For Hf2Pd (I4/mmm), the question is which share of Hf replaced by Zr gives a lattice parameter a of 3.264 Å within 0.002 Å. Each run is a MACE-MPA-0 calculation in MACE. Calculations are available only at 0, 5.56, 10 and 25 %.

A first calculation at 25 % yields 3.292 Å. A value above the target at the end of the range leaves only one direction open. The run with 10 % comes next and gives 3.271 Å. The last two results, joined by a straight line, point to about 5.0 %. At 5.56 %, the nearest setting, the result is 3.264 Å. This value is close enough to 3.264 Å, so no further runs are needed. Total: three runs.

Below is a list of all runs, in the order in which they were made.

```
share replaced (%),a (Å)
25,3.292
10,3.271
5.56,3.264
```